Determination of the biaxial strain in the (010) plane that sets the volume per atom of BaBiO3 (C2/m)

Calculations with r2SCAN in VASP determine which biaxial strain in the (010) plane brings the volume per atom of BaBiO3 (C2/m) to 16.71 Å³, within 0.05 Å³. The settings at which a run can be performed are -2.4, -1.2, 0, +1.2 and +2.4 %, and no intermediate values are available.

The search starts at 0 %, which gives 16.62 Å³.
The current value is too low. Since stretching a crystal usually gives it more volume, the next run moves to +1.2 %, which gives 16.86 Å³.
The search stops here without success. 16.71 Å³ falls between the results for 0 % and +1.2 %, which are adjacent settings, and neither comes within the tolerance. The nearest value, 16.62 Å³, belongs to 0 %. Interpolating linearly gives about +0.5 % for the target.